Among 8 crystals of space group R-3m that contain nitrogen, the aim is to find one with a shear modulus of 163.1 GPa, within 3.0 GPa, calculating one candidate at a time with PET-MAD-S 1.6 in UPET 0.3.1.

For each candidate, the formation energy is already known from earlier calculations and is given in the following table.

| candidate | formation energy (eV/atom) |
|---|---|
| Zr2Mo2C3N | -0.56 |
| Y2Al5N7 | -1.41 |
| ScVN2 | -1.72 |
| YAl4N5 | -1.40 |
| Nb5CN4 | -1.06 |
| YGa4N5 | -0.47 |
| AlRuN2 | -0.39 |
| YIn4N5 | -0.37 |

Among crystals of space group R-3m that contain nitrogen, a higher formation energy has mostly gone with a lower shear modulus in earlier results, and the choice of candidates follows this.

First, Y2Al5N7 is calculated, giving a shear modulus of 141.1 GPa.

Next comes ScVN2, chosen for its lower formation energy of -1.72 eV/atom because the last result was too low, and it yields 162.2 GPa.

With this result inside the tolerance, the search among crystals ends after two runs.